Among 8 films with (010) faces that contain tin, one with an ionisation energy of 4.99 eV ± 0.04 eV is sought. Each candidate is calculated in turn, using PBEsol in Quantum ESPRESSO 7.5. Previously calculated band gaps of the candidates are as follows.

| candidate | crystal structure | film | band gap (eV) |
|---|---|---|---|
| SnS(010) | Pnma | 6.0 Å | 0.659 |
| Ge3SnTe4(010) | Cm | 10.6 Å | 0.354 |
| Si3Sn(010) | Fmm2 | 19.2 Å, H-capped | 0.301 |
| SnSiO4(010) | P2_1/c | 4.6 Å | 2.203 |
| Ca2SnO4(010) | Pbam | 9.7 Å | 2.731 |
| Cu2SnS3(010) | Cc | 11.4 Å | 0.000 |
| Si2Ge3Sn(010) | Imm2 | 12.1 Å, H-capped | 0.529 |
| Si4GeSn(010) | Cm | 4.0 Å, H-capped | 1.950 |

For films with (010) faces that contain tin, earlier results indicate that band gaps and ionisation energies mostly rise together. Candidates are chosen accordingly.

1. The search begins with Cu2SnS3(010), which gives 4.92 eV.
2. The value is too low. Si3Sn(010), with a larger band gap of 0.301 eV, comes next and gives 4.27 eV.
3. The result for Si3Sn(010) moved away from the target, against the rule of thumb. Band gap is not all that counts. The search continues. With the result below the target, SnS(010) follows, having a band gap of 0.659 eV, which is larger. Its result is 4.94 eV.
4. Below target. Si4GeSn(010), whose band gap is larger at 1.950 eV, gives 5.00 eV.

With a target of 4.99 eV, this crystal meets the criterion, and no further crystals are needed.